## The share of As replaced by P that gives CaAgAs (P-62m) a chosen lattice parameter c

At which share of As replaced by P does the lattice parameter c of CaAgAs (P-62m) reach 4.190 Å? A deviation of 0.005 Å is allowed. The runs use r2SCAN in VASP 6.6.1. The settings at which a calculation may be performed are restricted to 0, 33.3, 66.7 and 100 %.

The search begins at 66.7 %. There the value is 4.219 Å. Too high so far. One point cannot show the trend. The next run is at 100 %, and it gives 4.189 Å. This result is within the tolerance. In total the search used two runs. For exactly 4.190 Å, interpolation between the runs gives about 98.9 %.